# Formation energy across crystals of three elements and choice of a crystal with the wanted value

The aim is to identify, among 11 crystals of three elements, one with a formation energy of −2.2887 eV/atom (within 0.0700 eV/atom), calculating candidates one after another with r2SCAN in VASP. Each candidate's mean nearest-neighbour distance has been obtained in earlier calculations. The values are summarised in the following table.

```
candidate  structure  mean nearest-neighbour distance (Å)
V6Bi3Sb          R3m                                 2.68
NbV3C4         Pm-3m                                 2.13
Ti3AlSi        Pm-3m                                 2.48
Ta6CN2         P-31c                                 2.16
SiGeO4          Pnc2                                 1.78
GaAsO3           R3m                                 1.83
Mg5SeS4         Imm2                                 2.46
BaMg2Sb2       P-3m1                                 3.03
Al5In3N8        P3m1                                 1.94
CdSnS2        P4/mmm                                 2.81
P2SeO2        I4/mmm                                 2.19
```

Earlier results for crystals of three elements show that those with a larger mean nearest-neighbour distance mostly have a higher formation energy. This trend guided the choice of candidates. First in line is NbV3C4, yielding −0.5540 eV/atom. The value lies above the target. The search therefore moves to SiGeO4, whose mean nearest-neighbour distance of 1.78 Å is smaller, and obtains −2.3229 eV/atom. Because this result lies within the tolerance, this crystal is the one sought, identified after two runs.